**Targeting a specified density in W3MoSe4S4 (Cm) through control of biaxial strain in the (100) plane**

The question addressed is which biaxial strain in the (100) plane brings the density of W3MoSe4S4 (Cm) to 7.984 g/cm³, within 0.020 g/cm³. Answers are obtained from PBE+D3(BJ) calculations carried out in VASP. Within this study, a crystal can be evaluated at -1.6, -0.8, 0, +0.8 and +1.6 % only.

The search begins at −1.6 %, where the result is 8.297 g/cm³. So far the value is too high. It is known that stretching a crystal usually lowers its density. The search therefore moves to −0.8 %, and the result is 8.188 g/cm³. According to a linear estimate based on the last two runs, the target should be met at about +0.70 %. At +0.8 %, the nearest setting that can be used, the result is 7.977 g/cm³. This agrees with the target of 7.984 g/cm³ within the tolerance, and the search ends after three runs.